The aim is to find the strain along [010] under uniaxial stress at which HCl (Cmc2_1) has a transverse strain of 0.976 %, within 0.090 %. Each run is a rev-vdW-DF2 calculation in VASP. Only -2.4, -1.2, +1.2 and +2.4 % are possible as settings for the runs.

A first run at -1.2 % gives 0.445 %.

The current result is too low, and a crystal that is stretched in one direction usually shrinks across it. The search therefore continues with -2.4 %, which gives 0.958 %. This result is close enough to the target, so no further run is needed.